Ti2SiGe (Pmmm): finding the biaxial strain in the (001) plane that gives a wanted volume per atom

At what biaxial strain in the (001) plane does the volume per atom of Ti2SiGe (Pmmm) reach 15.773 Å³, within 0.010 Å³? Calculations with PBE in SIESTA were used to find out. Calculations are available only at the following settings: -1.5, -0.75, 0, +0.75 and +1.5 %.

Starting from 0 %, the first result is 15.616 Å³. The value so far is too low. Since stretching a crystal usually gives it more volume, the next setting to try is +0.75 %, which gives 15.696 Å³. From the last two runs, a linear estimate places the target at about +1.47 %. At +1.5 %, the closest available setting, the result is 15.777 Å³. The run at +1.5 % gives 15.777 Å³, which lies within tolerance of the target, so the search stops after three runs.

All runs mentioned so far are collected in the following table, in the order they were carried out.

| strain (%) | volume per atom (Å³) |
|---|---|
| 0 | 15.616 |
| 0.75 | 15.696 |
| 1.5 | 15.777 |